Target: an effective hole mass of 0.7 mₑ, with a tolerance of 0.1 mₑ. Candidates: 13 crystals of three elements. Each is calculated in turn with GLLB-SC in GPAW. Before these calculations, the structures were relaxed with r2SCAN.

The table below lists the band gap for each candidate, taken from earlier calculations.

| candidate | band gap (eV) |
|---|---|
| Si4GeSn (C222_1) | 0.791 |
| Y2Ti2O7 (C2/m) | 6.371 |
| Na4SnO3 (Cc) | 4.011 |
| ZnHgS2 (R3m) | 1.235 |
| Sn2SeS3 (C2) | 3.222 |
| B3As2P (Imm2) | 1.656 |
| Si6SnC5 (P31m) | 1.253 |
| GaAgSe2 (I-42d) | 1.112 |
| Si3GeO8 (Pmmm) | 6.603 |
| Si2Ge3Sn (Imm2) | 0.535 |
| HgPbSe2 (P3m1) | 0.981 |
| SrMgTe2 (R-3m) | 3.448 |
| Ga2BP3 (Imm2) | 1.416 |

The choice is guided by earlier results for crystals of three elements, where a larger band gap mostly went along with a larger effective hole mass.

We start with Y2Ti2O7. Its effective hole mass comes out as 2.1 mₑ. The value is above the target. A smaller band gap is therefore sought, and B3As2P (1.656 eV) is calculated next, giving 0.3 mₑ. Drawing a straight line through the two latest results gives a band gap of about 2.704 eV. We take Sn2SeS3, at 3.222 eV the closest of those left, and get 0.7 mₑ. This is the crystal we were looking for, so the search ends here.